Screening crystals of space group I4mm that contain oxygen by Young's modulus

This exercise looks for a Young's modulus of 22.76 GPa, within 3.00 GPa, among 8 crystals of space group I4mm that contain oxygen. Candidates are run one after the other with r2SCAN in the unnamed plane-wave code. Previous calculations provide the formation energy of each candidate. The table lists them.

| candidate | formation energy (eV/atom) |
|---|---|
| BaSr3Sb2O | -1.845 |
| Ca4BiAsO | -1.841 |
| BaCa3Sb2O | -1.870 |
| Ca4BiPO | -1.812 |
| Ca4BiSbO | -1.796 |
| KNa2AgO2 | -1.105 |
| KNa2CuO2 | -1.233 |
| BaSr2CaSb2O | -1.806 |

For crystals of space group I4mm that contain oxygen, earlier results link a higher formation energy to a lower Young's modulus in most cases. The choice of candidates follows this rule. First we calculate BaSr2CaSb2O: the Young's modulus is 59.19 GPa. Since the value is above the target, the next choice is KNa2CuO2, whose formation energy is higher at -1.233 eV/atom. The result is 20.72 GPa. This crystal is the one that was looked for, and the search ends.